Setting the density of Nb2Ge2BiSb (P4mm) by varying the share of Nb replaced by Ta

The question is this. At which share of Nb replaced by Ta does the density of Nb2Ge2BiSb (P4mm) reach 10.442 g/cm³, within 0.100 g/cm³? Calculations with PBE in CP2K will answer it. Runs are possible at 0, 25, 50, 75 and 100 %, and at no other setting.

The first setting is 25 %. It gives 9.574 g/cm³.

This is too low. One run does not show which way to go. A second run is therefore made at 75 %. It gives 10.784 g/cm³.

The last two runs define a straight line. It meets the target at roughly 61 %. The closest setting available is 50 %, with a result of 10.178 g/cm³.

The settings 50 % and 75 % are neighbours, and the target of 10.442 g/cm³ lies between their results. Neither result is within the tolerance. The closest is 50 %, with 10.178 g/cm³. A straight line between the two results reaches the target at about 61 %.